Which of 14 films that contain arsenic has an ionisation energy of 5.453 eV, within 0.020 eV? Candidates are calculated one by one with PBE in VASP. Below, the band gap of each candidate, taken from earlier calculations.

| candidate | crystal structure | film | band gap (eV) |
|---|---|---|---|
| AlGaAsN(11-20) | R3m | 7.1 Å | 0.8 |
| Al2GaAsN2(100) | P2_1 | 15.5 Å | 1.6 |
| AlGaInAs3(100) | Imm2 | 6.2 Å | 0.3 |
| GaBAs2(11-20) | R3m | 7.5 Å | 0.6 |
| In5AsP4(11-20) | R3m | 6.4 Å | 0.7 |
| Ga5As3P2(11-20) | R3m | 6.0 Å | 0.4 |
| Ga2In2AsP3(11-20) | R3m | 4.1 Å | 1.8 |
| Ga5As2P3(11-20) | R3m | 4.0 Å | 1.8 |
| AlIn2As2P(010) | Cm | 6.3 Å | 0.6 |
| Ga2InAs2P(11-20) | P3m1 | 4.1 Å | 1.6 |
| In4AsP2N(11-20) | R3m | 4.1 Å | 1.5 |
| Al8SbAs4P2N(11-20) | – | 8 Å, N at the surface | 1.2 |
| In2SbAs(11-20) | R3m | 4.5 Å | 1.2 |
| Al4GaAs5(100) | Imm2 | 6.1 Å | 0.3 |

The choice rests on earlier results for films that contain arsenic. There, the ionisation energy is mostly higher where the band gap is larger.

To begin, Al8SbAs4P2N(11-20) was calculated. It gives 5.175 eV.

Too low. A crystal with a larger band gap comes next: Ga2In2AsP3(11-20), at 1.8 eV. It gives 5.443 eV.

The search ends here, after two runs. This crystal is the one sought.